## Crystals that contain titanium with a specified bulk modulus

Problem: which of 11 crystals that contain titanium has a bulk modulus of 71 GPa within 7 GPa? The bulk modulus is calculated one candidate at a time with PET-MAD-S 1.6 in UPET 0.3.1.

Values of volume per atom for the candidates, from earlier calculations:

```
candidate          volume per atom (Å³)
HfTiGe2 (Amm2)                     17.1
HfTiIr2Si4 (Pm)                    14.9
TiOs (CsCl type)                   14.7
Ti2WMoSi4Ge4 (C2)                  14.4
TiO2 (C2/c)                        16.1
TiTa2Si6 (C222)                    14.1
TiWC (R3m)                         12.5
Ti2N (R-3m)                        12.5
CsTiTlF6 (P3m1)                    17.2
TiNbRu2 (P4/mmm)                   15.4
TiVGe2 (Pmmm)                      15.1
```

The choice is guided by earlier results for crystals that contain titanium, in which a larger volume per atom was mostly accompanied by a lower bulk modulus.

Calculation begins with HfTiIr2Si4, which gives 127 GPa. Too high. Next: HfTiGe2, with a larger volume per atom (17.1 Å³). Result: 119 GPa. The value is above the target, which calls for a larger volume per atom. CsTiTlF6, at 17.2 Å³, gives 27 GPa. Search for 71 GPa: closed without a match. The volume per atom sought lies between 17.1 Å³ and 17.2 Å³, as inferred from the results so far and from the search rule. No remaining candidate lies in that interval. Best result: 27 GPa, for CsTiTlF6.